Target: a lattice parameter a of 6.319 Å, within 0.070 Å. Candidates: 13 crystals with the rock-salt structure. Each is calculated in turn with PBE+SOC in VASP.

Candidates with their known mean atomic mass:

| candidate | mean atomic mass (u) |
|---|---|
| SnTe | 123.2 |
| HfC | 95.3 |
| PbS | 119.6 |
| PbSe | 143.1 |
| YP | 59.9 |
| HfB | 94.7 |
| YBi | 148.9 |
| MgSe | 51.6 |
| SnSe | 98.8 |
| YAs | 81.9 |
| GeSe | 75.8 |
| TiN | 30.9 |
| PbTe | 167.4 |

Earlier results for crystals with the rock-salt structure suggest that a higher mean atomic mass usually comes with a larger lattice parameter a. The search uses this. First: YP. Result: 5.668 Å. The result falls short of the target, so a crystal with a higher mean atomic mass follows. HfC, with 95.3 u, gives 4.646 Å. HfC goes against the rule of thumb: its result lies further from the target. The mean atomic mass alone does not decide. The search goes on. Since the value is too low, PbTe is tried next for its higher mean atomic mass of 167.4 u. It gives 6.565 Å. A linear estimate from the last two results gives a mean atomic mass of about 158.2 u. The closest remaining candidate is YBi, with 148.9 u. It gives 6.325 Å. A match. Search finished after four runs.